Using PBEsol in VASP 6.6.1, we calculate the maximum zone-centre phonon frequency without LO shift of 13 crystals of space group P3m1 one at a time until one lies within 30.00 cm⁻¹ of 676.52 cm⁻¹. For each candidate the mean nearest-neighbour distance is already known from previous calculations, as shown below.

| candidate | mean nearest-neighbour distance (Å) |
|---|---|
| ZnSiN2 | 1.78 |
| TiMoC | 2.10 |
| Mg3Zn2CdSe6 | 2.51 |
| Hf2TiCN2 | 2.20 |
| Al6AsP5 | 2.37 |
| MgSnN2 | 2.05 |
| CdCuS2 | 2.34 |
| AlCoCu | 2.46 |
| CuPdSnSb | 2.66 |
| TaVGe | 2.58 |
| Si7PbC8 | 1.90 |
| CuAg | 2.59 |
| WSi3C4 | 1.90 |

Earlier results for crystals of space group P3m1 show that those with a larger mean nearest-neighbour distance mostly have a lower maximum zone-centre phonon frequency without LO shift. This guides the choice of the next candidate. For Al6AsP5, the first candidate, the calculation gives 471.36 cm⁻¹. The result falls short of the target. We pick a crystal with a smaller mean nearest-neighbour distance, TiMoC at 2.10 Å, and obtain 672.36 cm⁻¹. The search ends with this crystal, which meets the target after two runs.